### Matching a desired work function within a set of films that contain cadmium

Which of 9 films that contain cadmium has a work function of 5.052 eV, within 0.070 eV? To find out, we calculate the work function of one candidate after another with LDA in VASP. The table below gives the mean nearest-neighbour distance of the candidates, as obtained in earlier calculations.

| candidate | crystal structure | film | mean nearest-neighbour distance (Å) |
|---|---|---|---|
| Ba2SrMg3Sc3Cd3(110) | – | 8 Å, Ba at the surface | 3.029 |
| Cd2SeS(110) | P4/mmm | 8.2 Å | 2.675 |
| SrMgScCd(110) | – | 8 Å, Sr at the surface | 3.010 |
| Mg5Al6Cd4(11-20) | – | 7 Å, Cd at the surface | 2.868 |
| InCdAg(110) | Fmmm | 9.3 Å | 2.789 |
| Mg9CdAg2(111) | – | 8 Å, Ag at the surface | 2.984 |
| CdNiPt2(010) | C2/m | 4.1 Å | 2.556 |
| Mg3Cd3Sn2(0001) | – | 10 Å, Cd at the surface | 3.066 |
| Li3Zn5Cd2(001) | – | 7 Å, Cd at the surface | 2.593 |

Among films that contain cadmium, a larger mean nearest-neighbour distance has mostly gone together with a smaller work function in earlier results. The search uses this as a guide.

A first calculation, for Ba2SrMg3Sc3Cd3(110), yields 3.038 eV.

That is below the target, so we choose CdNiPt2(010), whose mean nearest-neighbour distance of 2.556 Å is smaller. It gives 5.085 eV.

Since this is within the tolerance of the target, no further crystals need to be examined.